### Finding the biaxial strain in the (0001) plane at which Ti3Pd3Si2Ge (P-62m) reaches a target volume per atom

To find the biaxial strain in the (0001) plane that brings the volume per atom of Ti3Pd3Si2Ge (P-62m) to 14.36 Å³ (tolerance 0.02 Å³), we ran a series of PBEsol calculations in GPAW. Only the settings -3.6, -2.4, -1.2 and 0 % are accessible in the present set of runs.

Our initial setting of −1.2 % gives 14.69 Å³. At this stage the result was too high. It is known that stretching a crystal usually gives it more volume, so −3.6 % was chosen next, giving 14.36 Å³. Since this result is within the tolerance, no further runs were needed. In total, the search took two runs.